## Screening crystals of space group P2/m for a wanted density

The question for this entry: which of 8 crystals of space group P2/m has a density of 7.83 g/cm³, within 0.10 g/cm³? We calculate the density with LDA in SIESTA 5.4.2, one candidate at a time. Each candidate's mean atomic mass is known in advance and given below.

| candidate | mean atomic mass (u) |
|---|---|
| WGeSe4 | 95 |
| CuWSe4 | 94 |
| NaScZn4P4 | 45 |
| TaMo3N4 | 66 |
| TaSnS4 | 71 |
| NaScZn4As4 | 63 |
| TiMoS4 | 45 |
| NaScZn4N4 | 39 |

Among crystals of space group P2/m, a higher mean atomic mass mostly goes with a higher density, according to earlier results. This tells us where to look first.

1. Our first calculation is for TiMoS4: 4.33 g/cm³.
2. Since we fell short, we look for a higher mean atomic mass. TaSnS4, at 71 u, gives 5.78 g/cm³.
3. Too low. The next candidate is CuWSe4, with a higher mean atomic mass of 94 u, and it gives 7.80 g/cm³.

CuWSe4 meets the target with 7.80 g/cm³, after three runs.